## A search over strain along [110] under uniaxial stress for the wanted mean nearest-neighbour distance of Sr2NbRuO6 (P4/mmm)

Which strain along [110] under uniaxial stress brings the mean nearest-neighbour distance of Sr2NbRuO6 (P4/mmm) to 2.1322 Å? We accept anything within 0.0005 Å. To find out, we run PBE in VASP. There are runs at -2, -1, 0, +1 and +2 %. Those are the only settings we can use.

The first run is at +2 %. It gives 2.1422 Å.

Right now we are too high. From physics, stretching a crystal usually moves its atoms apart. So the next run should use 0 %. That run gives 2.1371 Å.

The last two runs define a straight line. That line reaches the target around -1.9 %. So we go to -2 %, which gives 2.1325 Å.

That result falls inside the tolerance. The search ends here, with three runs in total.